Crystals that contain carbon: search for a prescribed mean nearest-neighbour distance

The aim is to identify which of 12 crystals that contain carbon has a mean nearest-neighbour distance of 1.52 Å, within 0.03 Å. The mean nearest-neighbour distance is calculated for one candidate at a time, using r2SCAN-L in VASP 6.6.1.

The mean atomic mass is already known for each candidate and is listed in the following table.

| candidate | structure | mean atomic mass (u) |
|---|---|---|
| Ti2C | CdI2 type | 35.91 |
| Al4C3 | R-3m | 20.57 |
| Ga4C3 | R-3m | 44.99 |
| Cu2AgC3S3N3 | Cm | 34.10 |
| SiC | wurtzite | 20.05 |
| VWSi2C4 | P3m1 | 42.37 |
| NbWSi2C4 | P3m1 | 47.62 |
| NbV3C4 | Pm-3m | 36.72 |
| TaV3C4 | Pm-3m | 47.73 |
| In4C3 | R-3m | 70.76 |
| CuCSN | R3m | 30.41 |
| RbAlC2O6 | R-3 | 23.25 |

In earlier results for crystals that contain carbon, those with a higher mean atomic mass have mostly shown a larger mean nearest-neighbour distance. The search makes use of this relation when selecting candidates.

1. CuCSN is taken as the first candidate. The calculated mean nearest-neighbour distance is 1.47 Å.
2. The value lies below the target. The search therefore moves to Cu2AgC3S3N3, whose mean atomic mass of 34.10 u is higher, and obtains 1.50 Å.

With 1.50 Å, Cu2AgC3S3N3 satisfies the target, and no further candidates need to be calculated.